A Debye temperature of 106.74 K, to within 3.00 K, is wanted from among 10 crystals of space group P4/mmm that contain lead. The Debye temperature is worked out in SevenNet 0.13.0 with SevenNet-l3i5, one crystal at a time.

The table lists the mean nearest-neighbour distance for each candidate, taken from earlier calculations.

| candidate | mean nearest-neighbour distance (Å) |
|---|---|
| BaHf2PbO6 | 2.26 |
| CaSn2PbO6 | 2.21 |
| BaSn2PbO6 | 2.25 |
| BaSrPb2O6 | 2.33 |
| CaSnPb2 | 3.47 |
| ZrTiPb2O6 | 2.17 |
| CaHf2PbO6 | 2.23 |
| ZrNbPb2O6 | 2.23 |
| SrAl2PbO6 | 2.07 |
| SrHf2PbO6 | 2.24 |

For crystals of space group P4/mmm that contain lead, earlier results link a larger mean nearest-neighbour distance with a lower Debye temperature in most cases. That trend steers the choice of candidate.

1. The search starts with BaSrPb2O6, whose Debye temperature comes out at 358.06 K.
2. Since the value is too high, CaSnPb2 is chosen for its larger mean nearest-neighbour distance of 3.47 Å. Its result is 105.57 K.

The crystal matches the target of 106.74 K, so no further crystals need checking.